## Finding the number of layers at which ZrS2 (CdI2 type) reaches a target band gap

Finding the number of layers at which the band gap of ZrS2 (CdI2 type) is 1.781 eV, within 0.020 eV, took several HSE06@PBE calculations in GPAW 26.7.0, which I describe below. Before these calculations, the structures were relaxed with PBE+D3(BJ). I should add that I can only run the calculations at 1, 2, 3 and 5 layers and at nothing in between.

I started at 2 layers and got 1.995 eV. This was above the target, but with only one run I could not tell which direction to take, so I tried 3 layers next and got 1.954 eV.

The change was in the right direction, only too small, so I moved further to 5 layers. That gave 1.790 eV. Since this lies within the tolerance, the search was complete after three runs.

Below is the full list of those runs, kept in the order in which they were made.

```
layers	band gap (eV)
2	1.995
3	1.954
5	1.790
```